At which pressure does Sb2O5 (P2_1/c) have a lattice parameter b of 4.849 Å? A deviation of up to 0.002 Å is accepted. The search uses r2SCAN calculations run in VASP. No runs can be made at settings other than 0, 2.5, 5 and 10 GPa.

At 5 GPa, the first run gives 4.824 Å. Status: the value is too low. Known relation: pressure usually shortens the lattice parameters. Next setting: 0 GPa. Result: 4.850 Å. The condition is fulfilled. No further runs are needed. By interpolation, the setting for exactly 4.849 Å is about 0.19 GPa.